**Strain along [001] under uniaxial stress as a handle on the minimum direct gap of AlGaInAs3 (Pmm2)**

The goal is a minimum direct gap of 0.39 eV, within 0.01 eV, for AlGaInAs3 (Pmm2). The setting to adjust is the strain along [001] under uniaxial stress, and each run uses PBEsol in GPAW 26.7.0. Keep in mind that calculations are possible at -0.75, 0, +0.75 and +1.5 % only.

At 0 %, the first run gives 0.46 eV. At this point the result is too high, but one run cannot show the direction. A second run at +0.75 % yields 0.43 eV. Next, a linear estimate from the last two runs gives about +1.75 %, so the run is made at +1.5 %. It gives 0.40 eV. With this, the result is within the tolerance and we stop after three runs.